My question here is simple: what biaxial strain in the (001) plane brings the volume per atom of LiCl (rock salt) to 17.002 Å³, give or take 0.040 Å³? To find out, I ran PBEsol calculations in VASP 6.6.1. Only the following settings could be computed: 0, +1.2, +2.4 and +3.6 %.

I started at 0 % and got 16.202 Å³. So far the value was too low. It is well established that stretching a crystal usually gives it more volume, so the next setting to try was +2.4 %, and it gave 16.740 Å³. By a straight line through the last two points, the target should lie around +3.6 %. At +3.6 %, the nearest setting, the result is 17.014 Å³. This falls within the tolerance, and I stopped there.